Among 9 crystals that contain tin, a crystal with a transverse speed of sound of 1.8 km/s is sought, with a tolerance of 0.1 km/s. Each candidate is calculated in turn, using MACE-MPA-0 in MACE.

For each candidate, the mean nearest-neighbour distance is available from earlier calculations. The table that follows gives these values.

```
candidate             mean nearest-neighbour distance (Å)
Zn3Ag3Sn2 (Pm)                                     2.7799
NaSn3 (Cu3Au type)                                 3.3496
YPdSn (half-Heusler)                               2.8996
LiCo2Sn (Heusler)                                  2.5808
Ta3SnTe6 (P6_3/mcm)                                2.8504
Ba2Sn3 (Immm)                                      3.2760
Cd2GeSnAsP3 (Pm)                                   2.4742
Nb6HgSn (Pm-3)                                     2.7296
Si2GeSnO8 (P-1)                                    1.8170
```

The choice of candidates rests on earlier results for crystals that contain tin. In these, the transverse speed of sound is mostly lower where the mean nearest-neighbour distance is larger.

Beginning with YPdSn, the calculated transverse speed of sound is 1.6 km/s.

Since the result is too low, Ta3SnTe6 is chosen next for its smaller mean nearest-neighbour distance of 2.8504 Å. It yields 1.6 km/s.

A result that is too low calls for a smaller mean nearest-neighbour distance. The candidate Zn3Ag3Sn2 has 2.7799 Å. It yields 1.2 km/s.

Contrary to expectation, Zn3Ag3Sn2 lies further from the target. This shows that the mean nearest-neighbour distance alone does not decide the outcome. Being below the target, this calls for a candidate with a smaller mean nearest-neighbour distance. Cd2GeSnAsP3, at 2.4742 Å, gives 1.8 km/s.

The target was 1.8 km/s, and this result lies within the tolerance. This crystal is therefore the one that was sought.